**Adjusting strain along [001] under uniaxial stress to reach a set maximum zone-centre phonon frequency without LO shift for PtMo (Pmma)**

Search over the strain along [001] under uniaxial stress for PtMo (Pmma), target maximum zone-centre phonon frequency without LO shift 224.92 cm⁻¹, tolerance 0.50 cm⁻¹. Method HSE06, program unnamed. Available settings for the runs: -1, -0.5, 0, +0.5 and +1 %. No other values can be run.

First run at −0.5 %: 232.43 cm⁻¹. Result too high, direction unknown from one point. Run at +0.5 % gives 227.29 cm⁻¹. Straight-line estimate: +0.96 %. Next run at the nearest available setting, +1 %. Result 224.84 cm⁻¹. That meets the target 224.92 cm⁻¹ within tolerance. Search stopped after three runs.